**Finding the share of S replaced by O that gives SnS2 (Fd-3m) a chosen density**

We want the share of S replaced by O that brings the density of SnS2 (Fd-3m) to 4.99 g/cm³, to within 0.07 g/cm³. Calculations with r2SCAN in VASP are used to find it. Runs are limited to 0, 12.5, 50, 75 and 100 %, and no other setting can be chosen.

At 75 %, the first calculation gives 5.31 g/cm³.

This is above the target, and one run does not show which way to go, so a second run is made at 12.5 %. It gives 4.41 g/cm³.

A linear estimate based on the last two runs points to about 53 %. At 50 %, the closest setting available, we obtain 4.97 g/cm³.

That is close enough to 4.99 g/cm³ to fall within the tolerance, and the search stops after three runs.